### Matching a wanted density among crystals of space group P2_1/m

The goal is a crystal with a density of 3.759 g/cm³, within 0.400 g/cm³, from a pool of 15 crystals of space group P2_1/m. Calculations with PBEsol, run in VASP 6.6.1, check the candidates one by one.

The following table lists the known mean atomic mass of each candidate.

```
candidate    mean atomic mass (u)
VCo2PdSi2                    55.2
HfTi3Si4                     54.3
PdIrSi2                      88.7
CdPb3Te2Se2                 143.4
MnRuP2                       54.5
Sc3BN4                       25.2
Ag3SnP7                      59.9
TaWMo2N2                     97.5
NiPdSn2                     100.6
K2BiPCO7                     36.8
TaNb3N4                      64.5
Pt2TeS                      137.5
NiPtGe2                      99.8
Al3CoNi2                     42.9
TaW                         182.4
```

Among crystals of space group P2_1/m, a higher mean atomic mass has mostly gone with a higher density in earlier results, and the search uses this to pick candidates. Calculated first, NiPtGe2 yields a density of 11.274 g/cm³. The value is above the target, so the next choice is Sc3BN4, with a lower mean atomic mass of 25.2 u, and it gives 3.734 g/cm³. This crystal meets the target, and the search stops here.